**Setting the mean nearest-neighbour distance of GaIr (CsCl type) by means of the thickness of a film with (110) faces**

The question here is at which thickness of a film with (110) faces the mean nearest-neighbour distance of GaIr (CsCl type) reaches 2.601 Å, within 0.003 Å. I answered it with PBE calculations in GPAW. Only a fixed set of settings could be run, namely 4.3, 6.5, 8.7 and 10.8 Å.

The starting point was 4.3 Å, where the value came out as 2.657 Å. At the extreme setting used first, the result came out too high. This left settings on one side only, and the following run, at 8.7 Å, gave 2.591 Å. Because the target lies between the results for 4.3 Å and 8.7 Å, the next setting was 6.5 Å, giving 2.602 Å. This falls within the tolerance, and the search was complete.